Matching a target density within crystals of space group P4/mmm

The aim is to identify, among 12 crystals of space group P4/mmm, a crystal with a density of 7.156 g/cm³ within 0.100 g/cm³, calculating the density of one candidate after another with PET-OMAD-S in UPET. For each candidate, the table gives the mean atomic mass, which is known in advance.

| candidate | mean atomic mass (u) |
|---|---|
| NiPtSi4 | 61.02 |
| SrCaTi2O6 | 31.94 |
| WMoS6 | 59.02 |
| La6MgGa | 115.94 |
| Zn2TeS | 72.60 |
| CaPb | 123.64 |
| AlGa3 | 59.04 |
| Mg3Ag2P2S | 47.83 |
| NaLiAl2Se4 | 49.97 |
| LaYN2 | 63.96 |
| IrRu | 146.64 |
| KLaSn2S6 | 60.78 |

For crystals of space group P4/mmm, earlier calculations indicate that where the mean atomic mass is higher, the density is mostly higher as well. This trend steers the search.

The first candidate is Mg3Ag2P2S, with a calculated density of 4.521 g/cm³. As the result is too low, the search moves to a higher mean atomic mass and takes Zn2TeS (72.60 u), which comes out at 6.174 g/cm³. The value is too low, which points to a higher mean atomic mass. The next choice, La6MgGa at 115.94 u, yields 6.391 g/cm³. To bring the result up, a crystal with a higher mean atomic mass is needed, and CaPb, with a mean atomic mass of 123.64 u, gives 7.167 g/cm³. This result lies within the tolerance, and the crystal is the one sought.